# Screening crystals that contain palladium by shear modulus

Which of 12 crystals that contain palladium has a shear modulus of 60 GPa, within 2 GPa? The shear modulus is calculated with PET-OMat-S in UPET, one candidate at a time. Known values of the volume per atom, from earlier calculations:

| candidate | volume per atom (Å³) |
|---|---|
| InCuAgPd (P3m1) | 17.25 |
| Pd4Ir4Si7Ge (Pm) | 15.01 |
| Li3Al2Pd3 (Pmm2) | 14.38 |
| Pd2PtRuSi4 (Pm) | 14.79 |
| Ti2V2PdSi3 (Pmmm) | 13.90 |
| MnFe2PdPt2 (P4/mmm) | 14.26 |
| Co2Pd4SiGe2 (Pm) | 14.25 |
| Pd4Ir2SiGe2 (Pm) | 15.19 |
| Ca2AlPd2 (Fdd2) | 22.37 |
| Au3Pd2 (C2/m) | 16.82 |
| PdPtS2 (I4_122) | 19.17 |
| MnFe4Pd3Pt2 (Pm) | 14.10 |

Earlier results for crystals that contain palladium show that those with a larger volume per atom mostly have a lower shear modulus. This guides the choice of candidate.

Li3Al2Pd3 comes first. Its shear modulus is 29 GPa. Since the value is too low, Ti2V2PdSi3 is tried next for its smaller volume per atom of 13.90 Å³. It gives 62 GPa. A match. Search finished after two runs.